**Selection among films that contain lutetium by ionisation energy**

Among 9 films that contain lutetium, one with an ionisation energy of 5.0 eV to within 0.1 eV is sought. Candidates are calculated one after another, using HSE06@PBE in GPAW. Structural relaxation preceded the calculations and was carried out with PBE.

Earlier calculations give the following values of band gap for the candidates.

| candidate | crystal structure | film | band gap (eV) |
|---|---|---|---|
| LuTaO4(001) | P2/c | 5.2 Å | 5.039 |
| NaLuO2(001) | I4_1/amd | 10.1 Å | 4.487 |
| LuF3(11-20) | P-3m1 | 7.7 Å | 9.383 |
| LaLu2YO6(11-20) | – | 8 Å, Y at the surface | 4.178 |
| LuGa3O6(0001) | – | 9 Å, Lu at the surface | 3.211 |
| LaLuS3(100) | P2_1/m | 6.9 Å | 3.346 |
| Na5La3Lu2O10(110) | – | 8 Å, Lu at the surface | 3.548 |
| Lu2Si2O7(110) | C2/m | 15.9 Å | 5.897 |
| LuN(001) | rock salt | 4.7 Å | 1.710 |

Among films that contain lutetium, a larger band gap has in earlier results mostly gone with a higher ionisation energy, and the choice is made accordingly.

LaLuS3(100) is calculated first. Its ionisation energy is 6.0 eV. This is above the target, so a crystal with a smaller band gap is taken next: LuN(001), with a band gap of 1.710 eV. It gives 3.8 eV. A linear estimate from the last two results puts the target near a band gap of 2.602 eV. The nearest remaining candidate is LuGa3O6(0001) (3.211 eV), which yields 4.4 eV. The search ends without a match. Given the results so far and the rule that guided the search, the wanted crystal should have a band gap between 3.211 eV and 3.346 eV, yet none of the untried candidates falls in that interval. The closest result was that of LuGa3O6(0001), at 4.4 eV.